## Searching crystals that contain bismuth for a target band gap

The aim was to find, among 13 crystals that contain bismuth, a crystal with a band gap of 0.9 eV within 0.1 eV. Calculations used G0W0@PBEsol in VASP, one candidate after another. We took the structures from earlier relaxations with PBE. For each candidate, the table gives the known mean atomic mass.

| candidate | structure | mean atomic mass (u) |
|---|---|---|
| GaIn2BiO6 | R3 | 60.4 |
| Zr2Co2BiSb | R3m | 105.2 |
| Li3Bi | P6_3/mmc | 57.4 |
| ZrCoBi | half-Heusler | 119.7 |
| NaZr2BiO6 | Amm2 | 51.0 |
| ScAl2BiO6 | R3 | 40.4 |
| TlBiS2 | R-3m | 119.4 |
| KBiS2 | R-3m | 78.0 |
| Ba2YBiO6 | Fm-3m | 66.9 |
| LiBiO3 | R-3 | 52.8 |
| LiScBi2O7 | C2 | 52.9 |
| AlBiO3 | R3m | 56.8 |
| ScBiO3 | R3m | 60.4 |

Earlier results for crystals that contain bismuth show that those with a higher mean atomic mass mostly have a smaller band gap. We used this to guide the choice.

For GaIn2BiO6, the first candidate, the band gap is 2.5 eV. The result exceeds the target. Zr2Co2BiSb, with its higher mean atomic mass of 105.2 u, gives 1.2 eV. A straight line through the last two results puts the target at a mean atomic mass of about 115.5 u. Of the remaining candidates, TlBiS2 comes nearest (119.4 u). It gives 0.8 eV. This crystal meets the target of 0.9 eV, and the search ends.